To find a crystal with a surface energy of 1.290 J/m² within 0.040 J/m² among 9 films with (110) faces, candidates are calculated one after another with LDA in VASP 6.6.1. Values of the mean nearest-neighbour distance, known from earlier calculations, are given for each candidate in the table below.

```
candidate     crystal structure    film  mean nearest-neighbour distance (Å)
MgO(110)              rock salt   8.8 Å                                2.015
CoOsSb4(110)               P2/m   8.5 Å                                2.474
RhSb3(110)                 Im-3  16.3 Å                                2.563
HfSiO4(110)            I4_1/amd   9.2 Å                                1.708
MnNi2Sb(110)            Heusler   8.3 Å                                2.461
AlNi(110)             CsCl type  12.0 Å                                2.424
HgPd(110)                P4/mmm  10.6 Å                                2.775
GaN(110)            zinc blende   6.3 Å                                1.868
LuYN2(110)               P4/mmm   7.1 Å                                2.298
```

The choice is guided by earlier results for films with (110) faces: in these, a larger mean nearest-neighbour distance mostly comes with a lower surface energy.

GaN(110) comes first and gives 2.151 J/m². A value that is too high calls for a larger mean nearest-neighbour distance, so CoOsSb4(110), whose mean nearest-neighbour distance is 2.474 Å, is calculated next, giving 1.160 J/m². Joining the last two points by a straight line gives about 2.395 Å as the mean nearest-neighbour distance for the target. Among those left, AlNi(110) at 2.424 Å is nearest, with a result of 1.874 J/m². Since the result exceeds the target, the next choice is MnNi2Sb(110), whose mean nearest-neighbour distance of 2.461 Å is larger. It yields 1.282 J/m². This crystal is the one sought, which ends the search after four runs.